Adjusting the share of Zn replaced by Mg to reach a set entropy at 298 K in ZnSe (zinc blende)

The share of Zn replaced by Mg at which the entropy at 298 K of ZnSe (zinc blende) attains 35.77 J/(K·mol of atoms), within 0.08 J/(K·mol of atoms), was located by means of PET-OMAD-S calculations in UPET. Runs are available at 0, 25, 50, 75 and 100 % and at no other settings.

We began at 50 %, which yielded 35.22 J/(K·mol of atoms).

The value is too low, and one point alone does not indicate the direction of the trend. A second run at 0 % gave 36.23 J/(K·mol of atoms).

From a linear estimate through the last two runs, the target should be reached at roughly 23 %. At 25 %, the closest accessible setting, the value was 35.76 J/(K·mol of atoms).

With this value inside the tolerance, the search was concluded.